Finding the biaxial strain in its plane that gives V2TeSe3 (single layer) the wanted maximum atomic spin moment

Goal: find the biaxial strain in its plane at which V2TeSe3 (single layer) has a maximum atomic spin moment of 1.029 μB, give or take 0.006 μB. Method: PBE in GPAW 26.7.0. The runs are limited to the following settings: -2.4, -1.2, 0, +1.2 and +2.4 %.

Starting at 0 % gives 0.989 μB. Below target. To see which way to go, the next run is at -2.4 %, with 0.919 μB. A straight line through the last two runs reaches the target at about +1.4 %. The nearest available setting is +1.2 %, which gives 1.011 μB. The last two runs, joined by a straight line, hit the target at roughly +1.9 %. +2.4 % is the nearest setting I can use, and it gives 1.033 μB. That meets the target of 1.029 μB within the tolerance. The search is finished.

A summary of each run follows, listed in the order it was done.

```
strain (%)  max. spin moment of an atom (μB)
0                                      0.989
-2.4                                   0.919
1.2                                    1.011
2.4                                    1.033
```